We search for the share of Te replaced by Se that brings the lattice parameter c of Ag2HgSiTe3O (Cm) to 7.033 Å. The tolerance is 0.006 Å. All runs use HSE06 in VASP. The settings available for runs are 0, 33.3, 66.7 and 100 %, and no others.

First run: at 100 %, the value is 6.926 Å.

The first run sat at the edge of the available settings. Its value came out too low. All remaining candidates lie on one side, and 33.3 % is next. It yields 7.048 Å.

Since the target falls between the results at 33.3 % and 100 %, 66.7 % comes next. There the value is 7.017 Å.

Neither 33.3 % nor 66.7 % gives a result within the tolerance. Their results lie on either side of 7.033 Å. Of the two, 33.3 % comes closer, with 7.048 Å. A straight line through both results meets the target at about 49 %.